Which of 11 crystals that contain germanium has a minimum direct gap of 2.21 eV, to within 0.10 eV? The minimum direct gap is obtained candidate by candidate from HSE06 calculations in the unnamed plane-wave code. The crystal structures were relaxed beforehand with r2SCAN.

The mean atomic mass of each candidate is already known and is listed below.

\begin{tabular}{lr}
\hline
candidate & mean atomic mass (u) \\
\hline
Si7Ge (R3m) & 33.7 \\
Ge3Sn3N8 (R-3m) & 49.0 \\
Mg2GeSnO6 (C2/m) & 33.6 \\
Ge5SnN8 (R-3m) & 42.4 \\
Al2SiGeO7 (Cm) & 24.2 \\
ZnGeO3 (R-3) & 37.2 \\
ZnGeN2 (Pna2\_1) & 41.5 \\
Ge3SnO8 (Pmmm) & 38.7 \\
GeSn4Te5 (R-3m) & 118.5 \\
MgGeAsP (I2\_12\_12\_1) & 50.7 \\
ZnCdGe2P4 (I-4) & 55.9 \\
\hline
\end{tabular}

For crystals that contain germanium, previous results show a smaller minimum direct gap in most cases where the mean atomic mass is higher. This relation directs the search. The search begins with ZnGeN2, whose minimum direct gap comes out as 3.26 eV. A result above the target calls for a crystal with a higher mean atomic mass. The next candidate, ZnCdGe2P4 (55.9 u), gives 1.90 eV. A linear estimate from the last two results puts the target near a mean atomic mass of 52.6 u. The nearest remaining candidate is MgGeAsP, at 50.7 u, which yields 1.96 eV. A result below the target calls for a crystal with a lower mean atomic mass. The next candidate, Ge3Sn3N8 (49.0 u), gives 2.20 eV. This crystal is therefore the one sought, and the search ends.